We want to find the share of Al replaced by In at which AlN (zinc blende) has a density of 5.59 g/cm³, to within 0.20 g/cm³, using r2SCAN in the unnamed code. The calculations can only be carried out at 0, 25, 50, 75 and 100 %, so the answer has to come from among these settings.

A first run at 25 % comes out at 4.52 g/cm³.

This is too low, and a single run does not tell us which way to go, so a second run is made at 50 %. It gives 5.51 g/cm³. That is close enough to the target of 5.59 g/cm³, and no further runs are needed.